# Setting the volume per atom of V6BiSb (P-6m2) by varying the biaxial strain in the (11-20) plane

We ask at which biaxial strain in the (11-20) plane the volume per atom of V6BiSb (P-6m2) reaches 16.64 Å³, within 0.03 Å³. We answer this with PBE calculations in VASP. Calculations are available only at 0, +1, +2 and +3 %.

Our first run uses 0 % and returns 15.98 Å³. The result to date is too low. The next step follows from the fact that stretching a crystal usually gives it more volume. Setting +1 % gives 16.17 Å³. We draw a straight line through the last two results. It reaches the target at about +3.5 %. At +3 %, the nearest option, we obtain 16.63 Å³. The target, 16.64 Å³, is thus met within the tolerance. In total the search took three runs.